**Search for a target band gap among crystals of space group Amm2 that contain phosphorus**

The aim is a crystal among 10 crystals of space group Amm2 that contain phosphorus whose band gap is 1.06 eV, within 0.05 eV. The band gap is obtained with PBE in FLEUR for one candidate after another. All calculations use crystal structures relaxed previously with PBEsol. For each candidate, the mean atomic mass is known in advance:

| candidate | mean atomic mass (u) |
|---|---|
| Al2In2SbP3 | 62.3 |
| Ga2In2AsP3 | 67.1 |
| GaIn3Sb2P2 | 90.0 |
| Ba2Na3SrP3 | 58.2 |
| BaNa3Sr2P3 | 52.7 |
| W3Mo3B2P2 | 92.3 |
| Al4AsP3 | 34.5 |
| Al4As3P | 45.5 |
| Ga4AsP3 | 55.8 |
| Ta3W3B2P2 | 117.8 |

Earlier data on crystals of space group Amm2 that contain phosphorus show that the band gap is mostly smaller where the mean atomic mass is higher. This holds for crystals of space group Amm2 that contain phosphorus and directs the search.

1. The first candidate is Al4As3P, with a band gap of 1.31 eV.
2. Since the value is above the target, Ga4AsP3 is chosen for its higher mean atomic mass of 55.8 u. Its result is 1.34 eV.
3. Contrary to the rule, Ga4AsP3 leads away from the target. The mean atomic mass alone does not decide the outcome, and the search continues. Since the value is above the target, Ga2In2AsP3 is chosen for its higher mean atomic mass of 67.1 u. Its result is 0.65 eV.
4. A linear estimate from the last two results gives a mean atomic mass of about 60.4 u. Of the remaining candidates, Al2In2SbP3 (62.3 u) is closest. It yields 0.59 eV.
5. With Al2In2SbP3, the result moves the wrong way despite the rule of thumb, so the mean atomic mass does not explain everything. The search proceeds. Since the value is below the target, Ba2Na3SrP3 is chosen for its lower mean atomic mass of 58.2 u. Its result is 1.07 eV.

This is the crystal that was looked for, and the search ends.